## Tuning the density of Zr2Ru3MoSi3 (Amm2) by biaxial strain in the (001) plane

Question: at which biaxial strain in the (001) plane does the density of Zr2Ru3MoSi3 (Amm2) reach 8.284 g/cm³, within 0.010 g/cm³? Calculations with PBEsol in GPAW are used to answer it. Runs are available only at -0.75, 0, +0.75 and +1.5 %.

Starting at 0 % yields 8.212 g/cm³. Current result: too low. It is known that stretching a crystal usually lowers its density. That points to -0.75 %, which gives 8.283 g/cm³. This lies within tolerance of the target of 8.284 g/cm³, and the search ends after two runs.